The aim is to identify, among 9 crystals of space group Pmm2 that contain silicon, one with a density of 7.064 g/cm³ within 0.300 g/cm³, and to this end the candidates are calculated one at a time with r2SCAN in VASP 6.6.1.

The search can draw on the mean atomic mass, known for every candidate and set out in the table below.

```
candidate    mean atomic mass (u)
ZrHfV2Si4                   60.49
ZrHfTa2Si4                  92.99
TaWSiGe                    116.38
W2SiGe                     117.10
ZrHfNb2Si4                  70.98
CoNi3Si2Ge2                 54.56
SnGeSiC                     57.86
HfTi2VSi4                   54.69
Si4Ge3Sn                    56.12
```

Earlier results for crystals of space group Pmm2 that contain silicon show that those with a higher mean atomic mass mostly have a higher density, and this trend guides the choice of candidates. The search begins with TaWSiGe, whose density comes out as 12.171 g/cm³. With the value too high, the next choice is ZrHfV2Si4, which has a lower mean atomic mass of 60.49 u and gives 6.430 g/cm³. From a straight line through the last two results, the target should correspond to a mean atomic mass of roughly 66.66 u, and the nearest remaining candidate, ZrHfNb2Si4 with 70.98 u, gives 6.950 g/cm³. It follows that this is the crystal being looked for, found after three runs.